# Tuning the strain normal to the plane of Li16Nb2N8O (R-3) by biaxial strain in the (11-20) plane

Goal: the biaxial strain in the (11-20) plane at which the strain normal to the plane of Li16Nb2N8O (R-3) reaches -0.9 %, within 0.1 %. Calculations use PBE in Quantum ESPRESSO. The available settings are -1.5, -0.75, +0.75 and +1.5 %. No others can be run.

Run 1, at -1.5 %: 0.9 %. The result is too high. From physics, a crystal that is stretched in a plane usually gets thinner across it. That points to -0.75 % as the next setting. -0.75 % gives 0.5 %.

The last two points on a straight line give about +1.87 % for the target. The run goes to +1.5 %, the nearest option, and gives -0.9 %. The value is within the tolerance. The target was -0.9 %. Runs made: three runs.